This part asks at which pressure the lattice parameter c of Mg10GeBi (C2) comes to 9.46 Å, with a tolerance of 0.01 Å. To answer this, calculations were run with PBE in VASP 6.6.1. It should be kept in mind that runs are possible only at 0, 1.5, 3 and 4.5 GPa.

At 0 GPa, the first calculation gives 9.57 Å.
At this stage the value is too high. Since pressure usually shortens the lattice parameters, the search moved to 1.5 GPa, and the calculation there gave 9.46 Å.
This is within the tolerance of the target, so the search ends here.